Among 10 crystals of space group P3m1 that contain nitrogen, a crystal is sought whose minimum direct gap is 1.5 eV, to within 0.1 eV. For this purpose the minimum direct gap is calculated candidate by candidate with LDA using GPAW. The crystal structures had been relaxed beforehand with r2SCAN. The following table gives the mean atomic mass of the candidates, which is available before any calculation is made.

| candidate | mean atomic mass (u) |
|---|---|
| Ga3AlN4 | 36.5 |
| AlBN2 | 16.5 |
| Ga5InN6 | 45.6 |
| Al6As3P2N | 38.6 |
| AlB3P2N2 | 18.7 |
| Ga3InN4 | 47.5 |
| Al2GaIn3N6 | 46.0 |
| ScGaN2 | 35.7 |
| YAlN2 | 36.0 |
| Al5InN6 | 27.8 |

The choice is guided by a trend seen in earlier results for crystals of space group P3m1 that contain nitrogen: among them, a higher mean atomic mass mostly goes with a smaller minimum direct gap.

1. As the first candidate, Ga3InN4 is taken. Its minimum direct gap comes out as 0.4 eV.
2. This result is too low, so a crystal with a lower mean atomic mass is taken next: Al6As3P2N, with a mean atomic mass of 38.6 u. It gives 0.2 eV.
3. The result for Al6As3P2N moved away from the target, contrary to the rule of thumb, so the mean atomic mass evidently does not account for everything. The search is continued. A crystal with a lower mean atomic mass is needed because the last value is too low. The choice falls on Al5InN6 (mean atomic mass 27.8 u), which gives 1.5 eV.

For Al5InN6, a value of 1.5 eV is found, which lies within the tolerance, and the search ends after three runs.